This entry records a search over pressure for WPCl (P-6m2). The target is a lattice parameter c of 12.7038 Å, within 0.0100 Å, and each run is a PBE+D3(BJ) calculation in VASP 6.6.1. The available runs cover 0, 0.5, 1 and 2 GPa and nothing in between.

I start at 0 GPa and get 12.9366 Å. With the value too high, I used what is known from physics: pressure usually shortens the lattice parameters. That pointed me to 1 GPa, and the run gave 12.8124 Å.

A linear estimate gives about 1.87 GPa. The nearest available setting is 2 GPa, and there the value is 12.7070 Å. That is close enough, so no further runs were needed.

Below is the full set of runs mentioned above, from first to last.

\begin{tabular}{lr}
\hline
pressure (GPa) & c (Å) \\
\hline
0 & 12.9366 \\
1 & 12.8124 \\
2 & 12.7070 \\
\hline
\end{tabular}